# Ga2PN (P4/mmm): biaxial strain in the (001) plane required for a target volume per atom

The aim is the biaxial strain in the (001) plane that brings the volume per atom of Ga2PN (P4/mmm) to 13.55 Å³, within 0.04 Å³. Calculations with r2SCAN in VASP answer this. Calculations are available only at -2.4, -1.2, 0, +1.2 and +2.4 %.

The first run, at 0 %, gives 13.32 Å³.

The result is too low. It is known that stretching a crystal usually gives it more volume, which points to +2.4 %. The run at +2.4 % gives 13.77 Å³.

A linear estimate from the last two runs puts the target at about +1.2 %. The nearest setting available is +1.2 %, which gives 13.55 Å³.

The result matches the target of 13.55 Å³ within tolerance, and no further runs are needed.